Goal: find, among 8 crystals of space group Immm, one with a longitudinal speed of sound of 8.2 km/s (±0.1 km/s). Each candidate is calculated in turn with SevenNet-l3i5+D3(BJ) in SevenNet 0.13.0.

Here are the candidates with their volume per atom, taken from earlier calculations:

```
candidate,volume per atom (Å³)
Hf2GeSnO8,11.78
CaMg4O5,10.26
Mg3ZnF8,11.29
Mg4ZnO5,9.45
Li9Bi2Sb,17.37
Mg4HgO5,10.64
Mg4CdO5,10.24
MgZn3F8,11.76
```

The choice uses a trend from earlier results for crystals of space group Immm: where the volume per atom is larger, the longitudinal speed of sound is mostly lower. Starting with Li9Bi2Sb: 3.8 km/s. Fell short. Next, Mg4CdO5, whose volume per atom is smaller at 10.24 Å³, gives 7.6 km/s. As the value fell short of the target, Mg4ZnO5, whose volume per atom is smaller at 9.45 Å³, was calculated next and gave 8.2 km/s. So this one matches 8.2 km/s, and the search ends here.